Question: which of 13 crystals that contain calcium has a bulk modulus of 80 GPa, within 3 GPa? Method: PBEsol in VASP 6.6.1, one candidate per run.

Earlier calculations provide these values of the mean nearest-neighbour distance:

```
candidate,structure,mean nearest-neighbour distance (Å)
CaCu5,P6/mmm,2.54
CaHgAsI,Pmm2,2.74
Ca3Li,Cu3Au type,3.71
CaGaSiH,P3m1,2.07
Ca3SnS,Pm-3m,2.84
CaMg2AsN,P4/mmm,2.34
CaF2,Pnma,2.30
CaGe2,P6_3mc,2.68
CaHgF4,P4/nmm,2.37
CaCS3,R-3c,1.93
CaAl2Se4,I-4,2.47
CaBr2,Pnnm,2.87
Ba2CaPbO,P4/mmm,2.80
```

Earlier results for crystals that contain calcium show that a larger mean nearest-neighbour distance mostly goes with a lower bulk modulus. This guides the choice of candidates.

The first run is for CaGe2. Its bulk modulus is 55 GPa. This is too low. A crystal with a smaller mean nearest-neighbour distance is next: CaF2, with 2.30 Å. It gives 80 GPa. The crystal meets the target. No further candidates are needed.